Finding the pressure that gives CF4 (C2/c) a chosen band gap

We want the pressure that brings the band gap of CF4 (C2/c) to 17.381 eV. A deviation of up to 0.008 eV is accepted. The runs use DD-r2SCANH, in the unnamed code. Structural relaxation was done first, with HSE06+D3, not with the method used for the values here. Calculations can be run at 0, 1, 2, 3 and 4 GPa, and at no other setting.

To begin, we take 0 GPa. This yields 17.265 eV. Starting at an extreme setting gave a value that was too low. Only one direction is now open. The next run uses 1 GPa and returns 17.293 eV. On a straight line through the last two results, the target lies at about 4.1 GPa. At 4 GPa, the nearest available setting, we get 17.435 eV. A linear estimate from the last two points puts the target near 2.9 GPa. We run at 3 GPa, the closest setting on offer, and get 17.386 eV. That is close enough to 17.381 eV. The search stops after four runs.